## The minimum direct gap as a selection criterion for crystals that contain sulfur

Out of 13 crystals that contain sulfur we seek one whose minimum direct gap is 4.2 eV to within 0.1 eV, computing the minimum direct gap for one candidate at a time with HSE06 in VASP. Lattice and atomic positions were taken from an earlier relaxation carried out with PBE+D3(BJ).

Known values of the mean atomic mass for the candidates are as follows.

```
candidate  structure  mean atomic mass (u)
GaS             R-3m                  50.9
ZnCdP2S6          C2                  43.2
Ga4Te2SeS       P3m1                  80.6
ZrPtSe2S2       P3m1                  84.7
W3MoS8         P-6m2                  75.3
Al2SeS        P6_3mc                  41.2
SiS2            Ibam                  30.7
GaIn3Se3S       P3m1                  85.4
Sn4SeS7         P3m1                  64.9
HfSn4S10        C2/m                  64.9
Sn4Se3S5        P3m1                  72.7
SiSn3S8        P-3m1                  53.4
Sb2TeSeS      P2_1/m                  96.4
```

A guide for the search comes from earlier results for crystals that contain sulfur. Within this group, a higher mean atomic mass mostly goes with a smaller minimum direct gap.

We start with ZrPtSe2S2. Its minimum direct gap comes out as 1.2 eV. Since the value is too low, the next crystal should have a lower mean atomic mass. The choice is SiS2, at 30.7 u, and it yields 4.2 eV. SiS2 is the crystal sought, with a value of 4.2 eV against a target of 4.2 eV, found after two runs.